Problem: among 12 crystals of space group Cm, find one with an effective electron mass within 0.020 mₑ of 0.162 mₑ. Method: PBEsol, in the unnamed plane-wave code, calculating one candidate after another. From earlier calculations we already know the minimum direct gap of every candidate. These values are collected in the following table.

```
candidate     minimum direct gap (eV)
Ga3AlN4                           2.4
AlGa5As3P3                        1.0
Sc2AlGaN4                         1.5
Li2MgSiSe3S                       2.5
MgAu2SiSe3S                       0.4
AlGaIn4P6                         1.0
AlGa2In3P6                        1.1
AlGa4InAs6                        0.5
ScAl2GaO6                         4.0
Y3Al2GaIn2N8                      1.4
Ca5CdO6                           2.4
Y3AlO6                            3.5
```

We can be guided by a trend seen before in crystals of space group Cm: those with a larger minimum direct gap mostly have a larger effective electron mass.

The first candidate is MgAu2SiSe3S, and its effective electron mass comes out as 0.118 mₑ. Too low. We therefore choose AlGa4InAs6, whose minimum direct gap is larger (0.5 eV), and find 0.031 mₑ. The result for AlGa4InAs6 moved away from the target, against the rule of thumb. So the minimum direct gap is not all that counts, and we continue. Since the value is too low, we look for a larger minimum direct gap. Y3Al2GaIn2N8, at 1.4 eV, gives 0.494 mₑ. The result is above the target. The next candidate should have a smaller minimum direct gap, so we take AlGa5As3P3 (1.0 eV) and obtain 0.103 mₑ. From a straight line through the last two results we estimate a minimum direct gap of 1.1 eV. The nearest candidate left is AlGa2In3P6, with 1.1 eV, giving 0.159 mₑ. The result fits the target of 0.162 mₑ, so this is the crystal we wanted. In all, the search took five runs.